# Which of the crystals that contain carbon has the basal-plane phonon-limited resistivity at 300 K we are after

To find which of 10 crystals that contain carbon reaches a basal-plane phonon-limited resistivity at 300 K of 43.25 μΩ cm (within 2.00 μΩ cm), I calculated candidates one after the other using PBEsol in the unnamed plane-wave code.

The table below collects the Fermi velocity of the candidates from earlier calculations.

| candidate | structure | mean Fermi velocity (×10⁵ m/s) |
|---|---|---|
| TaSiC2 | P3m1 | 3.354 |
| NbVCN | R3m | 4.659 |
| W2SiC | P-6m2 | 4.887 |
| TiTaCN | R3m | 6.848 |
| Hf2C | CdI2 type | 3.294 |
| HfAlC2 | P-6m2 | 4.134 |
| ZrHfCO | P3m1 | 4.205 |
| VMoC2 | P-3m1 | 3.154 |
| HfWC2 | P-3m1 | 3.940 |
| HfTiC2 | P4/mmm | 5.176 |

For crystals that contain carbon, previous results suggest that the Fermi velocity and the basal-plane phonon-limited resistivity at 300 K mostly move in opposite directions. Candidates with a higher Fermi velocity should therefore have a lower basal-plane phonon-limited resistivity at 300 K, and I chose on that basis.

I started with W2SiC, which gave 25.38 μΩ cm. To bring the value up, I chose HfWC2, with a lower Fermi velocity of 3.940 ×10⁵ m/s, and it gave 66.61 μΩ cm. The last two results, joined by a straight line, point to a Fermi velocity of about 4.477 ×10⁵ m/s. Among those left, NbVCN is closest with 4.659 ×10⁵ m/s. Its result was 44.62 μΩ cm. This one fits, and the search ended after three runs.